## Finding a crystal with a given density among crystals that contain selenium

The task is to find, among 12 crystals that contain selenium, a crystal whose density is 7.307 g/cm³ within 0.100 g/cm³. We use CHGNet 0.3.0 in the chgnet package and calculate one candidate after the other.

Before starting, here is the mean atomic mass of every candidate:

<table>
<tr><th>candidate</th><th>structure</th><th>mean atomic mass (u)</th></tr>
<tr><td>Cd2SeS</td><td>P3m1</td><td>84</td></tr>
<tr><td>Cd2TeSe</td><td>P4/mmm</td><td>108</td></tr>
<tr><td>ZrTiSe4</td><td>P4/nbm</td><td>76</td></tr>
<tr><td>Pb3Te2Se</td><td>P-3m1</td><td>159</td></tr>
<tr><td>Mg5Te3Se2</td><td>C2/m</td><td>66</td></tr>
<tr><td>Sn5Se3S2</td><td>R-3m</td><td>89</td></tr>
<tr><td>Mg3TeSeS</td><td>P3m1</td><td>52</td></tr>
<tr><td>Sn2SeS</td><td>Pmm2</td><td>87</td></tr>
<tr><td>SnPb2Te2Se</td><td>Imm2</td><td>145</td></tr>
<tr><td>RuSe2</td><td>Pnnm</td><td>86</td></tr>
<tr><td>Cd2HgSeS2</td><td>P3m1</td><td>95</td></tr>
<tr><td>MgSe</td><td>rock salt</td><td>52</td></tr>
</table>

Earlier results for crystals that contain selenium show that those with a higher mean atomic mass mostly have a higher density. We use this to guide the choice.

First we calculate Mg3TeSeS and obtain 3.100 g/cm³.

That is too low, so the next candidate should have a higher mean atomic mass: Pb3Te2Se, with 159 u. It gives 7.857 g/cm³.

From a linear estimate based on the last two runs, the target should lie at a mean atomic mass near 147 u. The closest candidate left is SnPb2Te2Se, with 145 u. Its result is 7.326 g/cm³.

We are within the tolerance now, so the search stops here with this crystal after three runs.